For ZnCdTeSe (P3m1), the biaxial strain in the (0001) plane is sought at which the minimum direct gap equals 0.35 eV, within 0.01 eV. Calculations with r2SCAN, carried out in VASP, provide the answer. Before these calculations, the structures were relaxed with a different method, PBEsol. The available settings are restricted to -1, -0.5, 0, +0.5 and +1 %, and no intermediate values can be computed.

Starting at 0 %, one obtains 0.37 eV. The value exceeds the target. One run alone does not indicate the direction of change, so a further run follows at +1 %, giving 0.41 eV. According to a straight line through the last two points, the target lies at about -0.50 %. Of the available settings, -0.5 % is nearest. It yields 0.35 eV. This result agrees with the target of 0.35 eV within the tolerance, and the search ends after three runs.